# Searching crystals that contain tungsten for a wanted formation energy

This search covers 15 crystals that contain tungsten. The target is a formation energy of −0.8654 eV/atom, within 0.0900 eV/atom. We run r2SCAN+rVV10 in the unnamed plane-wave code for one candidate at a time. The mean atomic mass of each candidate is already known. It is listed below.

```
candidate,structure,mean atomic mass (u)
WB,I4_1/amd,97.3
WMoS4,P-6m2,68.0
PtWSe2S2,C2/m,100.2
W2Te3Se,P3m1,138.2
TiNbW2Se4S4,P-6m2,79.4
WMoO6,P2_1/m,47.0
RuWN,P4/nmm,99.6
ReWTeS3,P2_1/m,99.0
WPbO4,I4_1/a,75.8
WO3,P4/nmm,58.0
ZrWGe2,P-6m2,105.1
Cr3WO12,Pm,33.2
WSnSe4,P3m1,103.1
Au4W,I4/m,194.3
MgMnW2O8,P-1,47.9
```

For crystals that contain tungsten, earlier results show that a higher mean atomic mass mostly goes with a higher formation energy. We use this to pick the next candidate.

We start with PtWSe2S2. Its formation energy comes out as −0.3415 eV/atom. The result is too high. Next comes a crystal with a lower mean atomic mass. We take WPbO4 (75.8 u) and get −2.1116 eV/atom. A straight line through the last two results puts the target at a mean atomic mass of about 93.0 u. Of the crystals left, WB comes nearest, with 97.3 u. It gives −0.3912 eV/atom. This is too high. So we pick a crystal with a lower mean atomic mass: TiNbW2Se4S4, with 79.4 u. It gives −0.9921 eV/atom. The search ends here without a match. From the results so far and the search rule, the wanted crystal should have a mean atomic mass between 79.4 u and 97.3 u. No untried candidate lies in that range. The closest result was for TiNbW2Se4S4, with −0.9921 eV/atom.